At what pressure does the lattice parameter a of TiNbGe4 (F222) come to 4.8765 Å, within 0.0090 Å? To answer this, we ran calculations with PBEsol in GPAW 26.7.0 at a sequence of settings. Only the settings 0, 5, 10 and 20 GPa were available for runs, and no values between them have been computed.

The search opened with a run at 0 GPa, which gave 4.9837 Å.

Since pressure usually shortens the lattice parameters, and the value found so far was too high, the search shifted to 10 GPa, where the result was 4.8765 Å. This lies within the tolerance, so the search ended here after two runs.